This brief looks among 12 crystals of three elements for one with a longitudinal speed of sound of 3.28 km/s, with a tolerance of 0.10 km/s. Runs use MACE-MPA-0 in MACE, one candidate at a time.

Known mean nearest-neighbour distances from earlier calculations, one per candidate:

```
candidate           mean nearest-neighbour distance (Å)
Ta5NbSb2 (P-4m2)                                   2.72
MnCdTe2 (R-3m)                                     2.94
PdPt3Si8 (C2/m)                                    2.40
Ti3NbO8 (Pmm2)                                     1.89
Ta3CrC2 (P6_3/mmc)                                 2.29
Al4GaP5 (Imm2)                                     2.38
TaNb3N4 (C2/m)                                     2.17
ZrNbSi (P3m1)                                      2.57
MnCuS2 (R-3m)                                      2.21
Ir8Si7Ge (Cm)                                      2.42
Co3Cu2Ru (P3m1)                                    2.51
VNiPt (P4/nmm)                                     2.42
```

Within crystals of three elements, earlier results link a larger mean nearest-neighbour distance to a lower longitudinal speed of sound in most cases. I let this steer the search.

First, Ir8Si7Ge: 4.94 km/s. Above the target, so the next candidate should have a larger mean nearest-neighbour distance. Ta5NbSb2, at 2.72 Å, gives 5.08 km/s. The result of Ta5NbSb2 moved away from the target, against the rule of thumb, so the mean nearest-neighbour distance is not all that counts. As the result is too high, MnCdTe2 is chosen next, its mean nearest-neighbour distance of 2.94 Å being larger. It produces 3.30 km/s. The result is close enough to 3.28 km/s. I take this crystal as the answer.